### Search over share of S replaced by Te for a chosen band gap of Zn2SeS (P-4m2)

For Zn2SeS (P-4m2), the share of S replaced by Te is sought at which the band gap comes to 1.063 eV (within 0.030 eV). Calculations with PBE+D3 in CP2K were used for this. The available settings are limited to 0, 33.3, 66.7 and 100 %.

At 0 %, a value of 1.586 eV is obtained. The first run was made at an extreme of the available settings, and its result was too high. Only settings on one side therefore remain, so 33.3 % was tried next. This gave 1.308 eV. The linear estimate based on the last two points is about 63 %. Since 66.7 % is the nearest setting that can be used, it was run next and yields 1.136 eV. Moving in the same direction, a run at 100 % was made, since the last step did not go far enough. It yields 0.976 eV. The search ends without a match. The settings 66.7 % and 100 % are neighbours and bracket the target of 1.063 eV, yet both results lie outside the tolerance. 66.7 % comes closest, giving 1.136 eV, and linear interpolation places the target at about 82 %.